# Finding the pressure that gives YScAl2N4 (Cmmm) its wanted minimum direct gap

We ask at which pressure the minimum direct gap of YScAl2N4 (Cmmm) reaches 0.789 eV, within 0.009 eV, and answer this with calculations using PBE in VASP. Runs are available at 0, 4, 8, 12 and 16 GPa and at no other settings.

The first run, at 0 GPa, gives 0.837 eV.

With the first run at the edge of the range and its value too high, every remaining candidate lies on one side. The search turns to 4 GPa and obtains 0.792 eV.

This meets the target of 0.789 eV within the tolerance, so no further runs are needed.